## Finding the biaxial strain in the (001) plane that gives Sr3HfTiO7 (I4mm) a chosen density

This example asks at which biaxial strain in the (001) plane the density of Sr3HfTiO7 (I4mm) equals 5.877 g/cm³, to within 0.020 g/cm³. We answer it by calculations in VASP with PBEsol. Calculations are available only at the following settings: -2.4, -1.2, 0, +1.2 and +2.4 %.

The first run, at 0 %, gives 6.085 g/cm³. The value so far is too high. Since stretching a crystal usually lowers its density, the next setting should lie on the side this indicates, so we try +2.4 %. It gives 5.882 g/cm³. This lies close enough to the target, and we stop here.